### Volume per atom of SiC (P3m1) as a function of strain along [1-100] under uniaxial stress

At which strain along [1-100] under uniaxial stress does the volume per atom of SiC (P3m1) reach 10.210 Å³, within 0.010 Å³? Calculations with PBEsol in VASP 6.6.1 are used to find out. For this, the options are -2, -1, 0, +1 and +2 %, with nothing outside that list.

We start at 0 %, which gives 10.353 Å³. -1 % comes next, because the value is too high and stretching a crystal usually gives it more volume. This run gives 10.281 Å³. Drawing a straight line through the last two results puts the target near -2.0 %. We run the nearest available setting, -2 %, and get 10.211 Å³. This is close enough to 10.210 Å³, and the search ends.